Finding the biaxial strain in the (010) plane at which Si2GeO6 (C222) has the minimum direct gap we want

Which biaxial strain in the (010) plane brings the minimum direct gap of Si2GeO6 (C222) to 4.145 eV? We accept anything within 0.010 eV. To find out, we run PBE in SIESTA 5.4.2. The catch is that runs exist for 0, +1, +2 and +3 % and for nothing in between.

Start with 0 %. The value comes out at 4.215 eV.

With the extreme setting yielding an excessive value in the first run, the remaining candidates all lie on a single side. The subsequent calculation at +2 % returns 4.068 eV.

Use the last two points for a linear estimate. That gives about +1.0 %. The available setting nearest to it is +1 %, with 4.151 eV.

This meets the target 4.145 eV within the tolerance. No more runs are needed.